The task is to find which of 10 crystals of space group P4/mmm has an elastic constant C33 of 90.6 GPa, to within 20.0 GPa. The elastic constant C33 is calculated for one candidate at a time with PET-OMat-S in UPET.

Values of mean nearest-neighbour distance from earlier calculations are available for all candidates and are given here.

```
candidate  mean nearest-neighbour distance (Å)
Co6WMo                                  2.5333
Re5Mo3                                  2.6962
CaSn2Pb                                 3.3773
HfVCN                                   2.1539
SrCaTe2                                 3.2862
Zn2CrAu                                 2.7053
ZrTaC2                                  2.2849
TiAl5Rh                                 2.5923
Ni3PtRu4                                2.5961
TaCo2Rh                                 2.6319
```

For crystals of space group P4/mmm, previous results indicate that the elastic constant C33 is mostly lower where the mean nearest-neighbour distance is larger. The choice of the next candidate follows this trend.

The first candidate is Re5Mo3, with an elastic constant C33 of 404.0 GPa. Since the value is too high, the search moves to a larger mean nearest-neighbour distance and takes SrCaTe2 (3.2862 Å), which yields 79.7 GPa. That identifies the crystal sought. The search is complete after two runs.